Screening films with (110) faces for a target ionisation energy

This search covers 16 films with (110) faces. The aim is an ionisation energy of 5.0 eV, with a tolerance of 0.1 eV, and the ionisation energy is computed with PBEsol in GPAW for one candidate at a time. Before these calculations, the structures had already been relaxed with PBE.

Previous calculations supply the band gap of each candidate. They are summarised in the following table.

```
candidate       crystal structure                     film  band gap (eV)
TiSnS4(110)                  Imma                   10.2 Å          0.813
HfSnS4(110)                  Imma                   10.4 Å          1.002
SiSn(110)             zinc blende          4.3 Å, H-capped          1.848
Y2Si2O7(110)                 C2/m                   10.8 Å          4.196
CsRbPtCl6(110)              F-43m                    7.4 Å          2.091
HfC(110)              zinc blende                    3.6 Å          0.639
Li2BrCl(110)               P4/mmm                   16.0 Å          5.342
Cd2TeS(110)                     –    9 Å, S at the surface          0.897
CaV2O6(110)                  C2/m                    6.9 Å          2.743
HfSnO4(110)                  C2/m                   11.3 Å          2.341
Al5Sb2As3(110)                  –  10 Å, Sb at the surface          0.225
Si(110)                   diamond          9.7 Å, H-capped          0.965
BaO(110)                rock salt                    7.9 Å          1.717
LiCuO(110)                 I4/mmm                   18.1 Å          1.527
GeSn(110)             zinc blende          6.6 Å, H-capped          0.817
Ba2S3(110)                 I4_1md                    6.5 Å          1.656
```

Among films with (110) faces, a larger band gap has mostly gone together with a higher ionisation energy in earlier results. That trend helps decide which candidate to try next.

We started with HfC(110), which gives 3.8 eV. Too low. We therefore moved to a larger band gap and took SiSn(110), with 1.848 eV. It yields 5.0 eV. That matches the target of 5.0 eV within the tolerance, and the search ends after two runs.